Which biaxial strain in the (110) plane gives Cr3Si (Fm-3m) a volume per atom of 11.470 Å³, allowing 0.020 Å³? The answer comes from calculations with MACE-MPA-0, run in MACE 0.3.16. Runs can only be done at 0, +1, +2 and +3 %. Nothing in between is available.

The search begins at 0 %, with a result of 11.353 Å³. So far the result is too low. It is known that stretching a crystal usually gives it more volume. This points to +1 % as the next setting, and it gives 11.457 Å³. After two runs, the setting +1 % gives 11.457 Å³ and meets the target.